Among 12 crystals that contain selenium, we looked for a crystal with a density of 4.767 g/cm³, within 0.200 g/cm³. Each candidate was calculated separately with LDA in SIESTA 5.4.2. For all candidates, the mean atomic mass was available in advance, as listed in the following table.

```
candidate             mean atomic mass (u)
Cd5Te4Se (I-4)                         115
Hf3SiSe8 (C2/m)                        100
InAgSe2 (I-42d)                         95
Cd2TeSe (P4/nmm)                       108
Zn4SeS3 (Amm2)                          55
MoTeSe (P6_3mc)                        101
Mo2SeS3 (P-3m1)                         61
TaWSe2S2 (C2/m)                         98
NbW3Te3Se5 (P3m1)                      119
Al4Ga2In2Te3Se5 (Pm)                    78
HfPtSe3S (Pm)                          107
Hg4Te2SeS (P3m1)                       146
```

Earlier results for crystals that contain selenium showed that those with a higher mean atomic mass mostly had a higher density, and this guided the choice of candidates.

The search began with Hf3SiSe8. Its density was calculated as 7.221 g/cm³. Since the value was too high, the next candidate had a lower mean atomic mass. This was Mo2SeS3, with a mean atomic mass of 61 u, and it gave 5.755 g/cm³. Because the last result was too high, Zn4SeS3, with a lower mean atomic mass of 55 u, was calculated next and gave 4.720 g/cm³. This was the crystal in question, found after three runs.